This section reports on a search among 11 films with (010) faces for one with an electron affinity of 2.7 eV, with a tolerance of 0.1 eV. Each candidate is calculated in turn with r2SCAN in GPAW.

The band gap of each candidate is known from earlier calculations and is listed below.

| candidate | crystal structure | film | band gap (eV) |
|---|---|---|---|
| HfTiS4(010) | Cmmm | 16.8 Å | 0.363 |
| CaCl2(010) | Pnnm | 6.5 Å | 6.042 |
| Ba2TaBiO6(010) | C2/m | 6.1 Å | 3.401 |
| HfGeO4(010) | Cmmm | 13.3 Å | 1.939 |
| ZnHg2Te3(010) | Imm2 | 20.0 Å | 0.737 |
| AlInBSb3(010) | Cm | 8.3 Å | 0.523 |
| PbCl2(010) | Pnma | 9.0 Å | 3.985 |
| SiGeO4(010) | Cmmm | 12.3 Å | 3.075 |
| NaHS(010) | P2_1/m | 9.0 Å | 3.814 |
| Y2O3(010) | Pccn | 6.1 Å | 3.215 |
| Al4SbAs3(010) | Cm | 8.2 Å | 1.370 |

For films with (010) faces, a larger band gap has mostly been accompanied by a smaller electron affinity in earlier results. This relation is used to direct the search.

The first candidate is CaCl2(010), whose electron affinity comes out as 2.0 eV. The result lies below the target. Accordingly, NaHS(010) was selected, whose band gap of 3.814 eV is smaller. Its calculation yielded 1.9 eV. For NaHS(010), the rule of thumb did not hold: the result moved away from the target. Evidently more than the band gap is involved, and the search proceeds. Because the result is too low, a candidate with a smaller band gap followed, namely SiGeO4(010) with 3.075 eV. The calculated value is 5.1 eV. From a linear estimate through the last two points, a band gap of about 3.629 eV is expected to meet the target. Ba2TaBiO6(010), with 3.401 eV, lies closest, and it gave 2.1 eV. As the value is too low, the search moved to a smaller band gap, taking Y2O3(010) (3.215 eV). The outcome was 2.7 eV. This crystal is therefore the one sought, and the search is concluded after five runs.